At which pressure does the lattice parameter c of CuSbSO (R3m) reach 16.339 Å, within 0.100 Å? Runs with SevenNet-0 in SevenNet 0.13.0 answer this. Runs are restricted to 0, 2, 4 and 8 GPa, and the search is confined to these settings.

At 4 GPa, the first calculation gives 15.619 Å.

It is known that pressure usually shortens the lattice parameters. Because the current value is too low, the next run used 2 GPa and obtained 16.406 Å.

This is within the tolerance. The search is complete after two runs.